**Finding the share of Bi replaced by Sb at which MgBi2O6 (P4_2/mnm) has the desired mean nearest-neighbour distance**

At what share of Bi replaced by Sb does the mean nearest-neighbour distance of MgBi2O6 (P4_2/mnm) reach 2.0509 Å, within 0.0040 Å? This is determined by calculations with PBEsol in the unnamed code. Runs may be made at 0, 25, 50, 75 and 100 %. No other settings are possible.

The search begins at 75 %, with a result of 2.0063 Å. As the value is below the target and one run cannot show the direction, the next run is at 50 %. The result is 2.0194 Å. The last step went the right way but not far enough, so the next run is at 25 %. It gives 2.0493 Å. Since this is within the tolerance, the search is closed, having taken three runs in total.